At which biaxial strain in the (010) plane does the volume per atom of SiSn3O8 (Pmmm) reach 11.9 Å³, within 0.1 Å³? We answer this with PBE calculations in the unnamed plane-wave code. Only the settings -2, -1, 0, +1 and +2 % are available for runs.

We start at 0 % and obtain 11.5 Å³. So far the result is too low. We know that stretching a crystal usually gives it more volume. This points to +1 % as the next setting, which gives 11.6 Å³. Still on the same side of the target, we go on to +2 %. This gives 11.8 Å³. The value is close enough to the target, so the search ends after three runs.